Calculations with PBEsol in VASP 6.6.1 are made for one candidate at a time to find which of 14 crystals that contain silicon has a Debye temperature of 323.6 K to within 20.0 K. The table below gives the mean atomic mass of every candidate, known in advance.

| candidate | structure | mean atomic mass (u) |
|---|---|---|
| SnSiO4 | C222_1 | 35.1 |
| ZnSiO3 | Pnma | 28.3 |
| SiGe2SnO8 | P-1 | 35.0 |
| Si4Ge3C | P-43m | 42.8 |
| Ga2CdSiAs4 | I-42m | 72.5 |
| Al2Si2O7 | Fd-3m | 20.2 |
| W3Si | Pm-3n | 144.9 |
| LaTaSiGeO8 | I-4m2 | 45.7 |
| Zr3Si3N8 | R-3m | 33.6 |
| CdSiSb2 | I-42d | 96.0 |
| Mg4SiSnO8 | P3m1 | 26.6 |
| HfSiGe2O8 | Cmmm | 40.0 |
| ZrSi2SnO8 | I-4m2 | 32.8 |
| SiCN2 | Pmn2_1 | 17.0 |

For crystals that contain silicon, earlier results link a higher mean atomic mass to a mostly lower Debye temperature. The next candidate is chosen on that basis.

First candidate: SiGe2SnO8. Calculated Debye temperature: 725.7 K. Above target. The next candidate, CdSiSb2, has a higher mean atomic mass of 96.0 u and returns 228.4 K. Fitting a straight line to the last two results gives a mean atomic mass near 84.3 u. Ga2CdSiAs4, with 72.5 u, is closest among those left and returns 313.0 K. The search ends here with this crystal. Total: three runs.